Adjusting the biaxial strain in the (110) plane to reach a target in-plane stress in GeSe2 (I-42d)

For GeSe2 (I-42d), we want to find the biaxial strain in the (110) plane at which the in-plane stress comes to -0.67 GPa, within 0.10 GPa. We answer this with calculations using PET-MAD-S 1.6 in UPET. It helps to know from the start that runs are possible only at -3, -1.5, +1.5 and +3 % and at no setting in between.

The first run, at -3 %, gives -1.32 GPa.

Let us use what we know from physics. The current value is too low, and more stretching needs more tensile stress. That points us toward +1.5 %, and the calculation gives 0.62 GPa.

If we draw a straight line through the last two results, it meets the target at roughly -1.5 %. We take the closest available setting, -1.5 %, and get -0.66 GPa.

This is within the tolerance, so we stop. In total the search needed three runs.